Which of 10 films that contain rubidium has an ionisation energy of 6.2 eV, within 0.1 eV? I calculated the ionisation energy with PBEsol in GPAW 26.7.0, one candidate at a time. Values of the band gap from earlier calculations are available for all candidates. They are listed here.

| candidate | crystal structure | film | band gap (eV) |
|---|---|---|---|
| RbYCdAs2(010) | Cmc2_1 | 15.0 Å | 0.4 |
| CsRb3CuIrC4(11-20) | P3m1 | 10.9 Å | 0.7 |
| RbHfAgTe3(010) | P2_1/m | 4.2 Å | 1.4 |
| RbTlO(100) | P4/nmm | 10.2 Å | 0.7 |
| RbK2Cl3(010) | Immm | 12.7 Å | 4.9 |
| Cs2RbKS6(010) | Cm | 11.4 Å | 1.4 |
| Rb2CaHfSe4(010) | C2/m | 4.0 Å | 2.5 |
| Rb2CdCl4(100) | I4/mmm | 13.0 Å | 3.1 |
| RbInBr4(010) | P2_1/c | 3.6 Å | 2.3 |
| Rb2NiF6(110) | Fm-3m | 8.9 Å | 1.4 |

I relied on a trend seen in earlier results for films that contain rubidium: where the band gap is larger, the ionisation energy is mostly higher as well.

The first candidate is RbInBr4(010), and its ionisation energy comes out as 6.0 eV. Too low, so I looked for a larger band gap and took Rb2CaHfSe4(010) (2.5 eV). The result is 5.1 eV. Against the rule of thumb, Rb2CaHfSe4(010) took the result further from the target. The band gap alone does not decide the outcome, and the search goes on. Since the result is too low, the next candidate has a larger band gap. I chose Rb2CdCl4(100) (3.1 eV), which gives 6.2 eV. I therefore take this crystal as the answer to the search, after three runs in total.